The volume per atom of Pd (fcc) as a function of biaxial strain in the plane normal to [001]

The aim is the biaxial strain in the plane normal to [001] that brings the volume per atom of Pd (fcc) to 14.22 Å³ within 0.02 Å³. The calculations use LDA in the unnamed plane-wave code. Calculations are available only at -3, -2.5, -2, -1.5, -0.5, 0, +0.5, +1.5, +2, +2.5 and +3 %.

A first run at 0 % returns 14.17 Å³.
The value so far is too low. Since stretching a crystal usually gives it more volume, the next run used +0.5 %, which gave 14.21 Å³.
The target of 14.22 Å³ is thus met within the tolerance, and the search stops here.